Calculations with Quantum ESPRESSO, using PBEsol, are employed to determine the pressure at which the transverse speed of sound of AlN (wurtzite) equals 6.044 km/s to within 0.004 km/s. Calculations are, however, available only at 0, 1.5, 3, 4.5 and 6 GPa, so the answer must be drawn from these settings alone.

A first calculation at 0 GPa produces 6.061 km/s. 1.5 GPa is taken next, because the first run, made at the outermost setting, returned a value that was too high and so left only one direction open. The value at 1.5 GPa is 6.042 km/s. The target of 6.044 km/s is thereby met to within the tolerance, and the search stops here. By interpolation, the setting that gives precisely 6.044 km/s is about 1.34 GPa.